This search looks among 9 films with (0001) faces for one whose ionisation energy equals 8.300 eV, within 0.100 eV. Candidates are calculated one after the other with PBEsol in VASP 6.6.1. Before the search begins, the mean nearest-neighbour distance of each candidate is taken from earlier calculations and listed in the table that follows.

| candidate | crystal structure | film | mean nearest-neighbour distance (Å) |
|---|---|---|---|
| YOF(0001) | R-3m | 12.5 Å | 2.29 |
| Si15As2N18(0001) | – | 7 Å, As at the surface | 1.79 |
| Si3N4(0001) | P6_3/m | 5.8 Å | 1.66 |
| Al3GaO6(0001) | – | 9 Å, Ga at the surface | 1.82 |
| GdCl3(0001) | P6_3/m | 8.1 Å | 2.69 |
| CO2(0001) | P3_221 | 4.6 Å | 1.29 |
| CdSnO3(0001) | R-3 | 5.0 Å | 2.08 |
| AlInTe3(0001) | R-3 | 19.5 Å | 2.80 |
| SiO2(0001) | P3_121 | 12.7 Å | 1.60 |

Earlier results for films with (0001) faces show that those with a larger mean nearest-neighbour distance mostly have a lower ionisation energy. The next candidate is chosen with this in mind.

1. The search begins with CO2(0001), which gives 9.252 eV.
2. The last result exceeds the target, so Si3N4(0001) is calculated next, with a larger mean nearest-neighbour distance of 1.66 Å. It gives 6.229 eV.
3. Because the value is too low, the search turns to SiO2(0001), which has a smaller mean nearest-neighbour distance (1.60 Å). The calculation gives 8.367 eV.

The target of 8.300 eV is met by SiO2(0001), with a calculated value of 8.367 eV.